**Searching crystals of space group P1 for a given minimum optical phonon frequency**

Here we look for a crystal among 13 crystals of space group P1 with a minimum optical phonon frequency of 53.5 cm⁻¹, within 4.0 cm⁻¹, calculating the minimum optical phonon frequency with PET-OMat-S in UPET 0.3.1 candidate by candidate.

From earlier calculations, the candidates have the following values of volume per atom.

| candidate | volume per atom (Å³) |
|---|---|
| Mg4HfSi2SnN8 | 12.5 |
| Al4Sb2AsP | 25.9 |
| In4Sb2AsP | 32.1 |
| Si9Ge3N16 | 11.2 |
| K2Li8NbVO10 | 11.1 |
| SiPb11 | 31.2 |
| Mg3Si2Ge2SnN8 | 12.2 |
| Zn2HgTe3 | 28.6 |
| Mg3CdSi2Ge2N8 | 11.8 |
| Si6PbC | 19.1 |
| MgW2P2O10 | 13.1 |
| Al3Ga3AsP5 | 21.3 |
| MgAg2HgAs2S6 | 23.1 |

The choice here is guided by earlier results for crystals of space group P1, where a larger volume per atom has mostly come with a lower minimum optical phonon frequency.

Starting with Mg4HfSi2SnN8, the calculation gives 118.2 cm⁻¹.

That is above the target. Next comes MgAg2HgAs2S6, with a larger volume per atom of 23.1 Å³, and it gives 27.5 cm⁻¹.

Drawing a straight line through the two latest results, the target should lie near a volume per atom of 20.1 Å³. The closest remaining candidate is Si6PbC (19.1 Å³), which yields 51.5 cm⁻¹.

So this is the crystal in question, and the search stops after three runs.